This section reports on a search among 8 crystals that contain lutetium for one with a Young's modulus of 151.62 GPa, with a tolerance of 4.00 GPa. Each candidate is calculated in turn with rev-vdW-DF2 in CP2K. For each candidate, the mean nearest-neighbour distance has been determined in earlier calculations. These values are as follows.

\begin{tabular}{lr}
\hline
candidate & mean nearest-neighbour distance (Å) \\
\hline
LuIn3 (Cu3Au type) & 3.24 \\
LuMg3 (Cu3Au type) & 3.25 \\
LuZn (CsCl type) & 3.00 \\
LuAl3 (Cu3Au type) & 2.95 \\
LuAl2 (cubic Laves) & 2.88 \\
LuPd3 (Cu3Au type) & 2.87 \\
LuH2 (fluorite) & 2.15 \\
LuGa3 (Cu3Au type) & 2.96 \\
\hline
\end{tabular}

Within crystals that contain lutetium, earlier results suggest that the Young's modulus is mostly lower where the mean nearest-neighbour distance is larger. The candidates are chosen with this in mind.

The search started from LuH2, for which the calculated Young's modulus is 158.47 GPa.

The result lies above the target. Accordingly, LuPd3 was selected, whose mean nearest-neighbour distance of 2.87 Å is larger. Its calculation yielded 173.41 GPa.

The outcome for LuPd3 departs from the rule of thumb, as it moved away from the target. This shows that mean nearest-neighbour distance alone does not decide the matter. The search goes on. Because the result is too high, a candidate with a larger mean nearest-neighbour distance followed, namely LuZn with 3.00 Å. The calculated value is 96.38 GPa.

A straight line through the last two results places the target at a mean nearest-neighbour distance of about 2.91 Å. Of the remaining candidates, LuAl2 comes nearest, at 2.88 Å, and it gave 152.73 GPa.

This identifies the crystal sought, and no further candidates need to be examined.